Screening of crystals that contain lead for a chosen minimum direct gap

The aim is to identify, among 12 crystals that contain lead, one with a minimum direct gap of 3.800 eV (within 0.100 eV), calculating candidates one after another with LAK in VASP 6.6.1. For every crystal, the structure entering these calculations had first been relaxed with PBEsol. The mean atomic mass is already known for every candidate and is listed below.

| candidate | structure | mean atomic mass (u) |
|---|---|---|
| HfTi2Pb3O9 | P4mm | 69 |
| CaZr2PbO6 | P4mm | 53 |
| ScTaPb2O6 | Fm-3m | 74 |
| HgPbSeS | P3m1 | 130 |
| VPb2BiO6 | Pmm2 | 77 |
| TiSnPb2O6 | P4mm | 68 |
| MgPb4TeSe4 | R3m | 130 |
| BaZrHfPbO6 | Pmmm | 71 |
| HfTi2Pb3O9 | Cmmm | 69 |
| Tl4PbI6 | Pbam | 162 |
| TiSnPb2O6 | Amm2 | 68 |
| ZnPb2SeS2 | P-3m1 | 104 |

Earlier results for crystals that contain lead show that those with a higher mean atomic mass mostly have a smaller minimum direct gap. This trend guided the choice of candidates. The first candidate is BaZrHfPbO6, with a calculated minimum direct gap of 4.412 eV. Too high. A crystal with a higher mean atomic mass is chosen, VPb2BiO6 (77 u), and gives 1.294 eV. Below target. Next is ScTaPb2O6, chosen for its lower mean atomic mass (74 u), with the result 3.311 eV. No crystal meeting the criterion was found. Taken together, the computed results and the search rule place the required mean atomic mass between 71 u and 74 u, and none of the candidates not yet computed lies in this window. The nearest value obtained was 3.311 eV, for ScTaPb2O6.